At which share of In replaced by Ga does the lattice parameter c of InSe (P-6m2) come to 6.6214 Å? The answer is found by calculations with rev-vdW-DF2 in VASP. A deviation of up to 0.0200 Å is accepted. The available settings are limited to 0, 12.5, 50, 87.5 and 100 %.

A first calculation is made at 100 %. It returns 6.5644 Å. An extreme setting was used first. Its result is too low. This leaves the settings on one side only. The workflow selects 87.5 % from them and obtains 6.6243 Å.

The result is close enough to the target. The search finishes after two runs. An interpolation between the runs puts the exact value of 6.6214 Å at about 88.1 %.